A search over crystals that contain silicon for a given formation energy

We want to find, among 9 crystals that contain silicon, one with a formation energy of -0.72 eV/atom, give or take 0.05 eV/atom. I calculate the formation energy with PBE+D3(BJ) in the unnamed code for one candidate after the other.

For reference, these are the mean nearest-neighbour distances of the candidates, known from earlier calculations:

| candidate | structure | mean nearest-neighbour distance (Å) |
|---|---|---|
| Ti3Si4SnS16 | I-4m2 | 2.223 |
| Si2SeS3 | Cm | 2.168 |
| MgZn2Si3N6 | Cm | 1.778 |
| LiSiH3O3 | Pna2_1 | 1.369 |
| HfTaSi2O8 | C2/m | 1.780 |
| ZrSi2Te8C | P3m1 | 2.408 |
| SiGe5AsP5 | Cm | 2.350 |
| SiS2 | Ibam | 2.142 |
| Cu2SiPbO4 | Pmmm | 2.075 |

What helps here is that, for crystals that contain silicon, earlier results show a larger mean nearest-neighbour distance mostly going with a higher formation energy. I picked candidates on that basis.

Starting with Cu2SiPbO4, the result was -0.86 eV/atom.

Too low, so the search moved to a larger mean nearest-neighbour distance. The next candidate, SiS2 with 2.142 Å, gave -0.74 eV/atom.

Since that is close enough to -0.72 eV/atom, this crystal is the one the search was meant to find, and the search ends after two runs.